I ask at which strain along [0001] under uniaxial stress the mean nearest-neighbour distance of CdGeAsP (R3m) reaches 2.431 Å, within 0.001 Å, and answer it with PET-OMAD-S calculations in UPET 0.3.1. The available settings are limited to -3, -2, -1 and 0 %. No other settings can be run.

A first calculation at 0 % yields 2.443 Å. The value so far is too high. Since stretching a crystal usually moves its atoms apart, I move to -1 %, which gives 2.438 Å.

A straight line through the last two runs reaches the target at about -2.4 %. The nearest setting available is -2 %, which gives 2.434 Å. On a straight line through the last two runs the target lies at about -2.8 %, so I go to -3 %, the nearest setting on offer. It gives 2.431 Å. This is within the tolerance, so I stop here.